Here we search 13 crystals of space group P4/nmm for one with an entropy at 298 K of 34.4 J/(K·mol of atoms), accepting a deviation of 0.7 J/(K·mol of atoms). The calculations, made one candidate at a time, use PBEsol in VASP.

For each candidate, the volume per atom is known from earlier calculations and is shown below.

| candidate | volume per atom (Å³) |
|---|---|
| TaMo | 16.381 |
| KCdAs | 26.921 |
| PbBrF | 21.592 |
| TaWN | 12.287 |
| LiBeP | 12.754 |
| KLiSe | 23.804 |
| BaBrF | 24.852 |
| TaRuN | 11.792 |
| RbLiSe | 25.787 |
| BaClF | 22.479 |
| SrHCl | 18.853 |
| BaIF | 28.171 |
| NaMgAs | 22.718 |

It helps to know a trend seen in earlier results for crystals of space group P4/nmm: a larger volume per atom usually comes with a higher entropy at 298 K. We rely on this trend when picking candidates.

A first calculation is made for BaIF. The result is 42.5 J/(K·mol of atoms).

This is too high, so we next choose a crystal with a smaller volume per atom: NaMgAs, whose volume per atom is 22.718 Å³. It gives 34.2 J/(K·mol of atoms).

This is the crystal we were looking for, and the search ends here after two runs.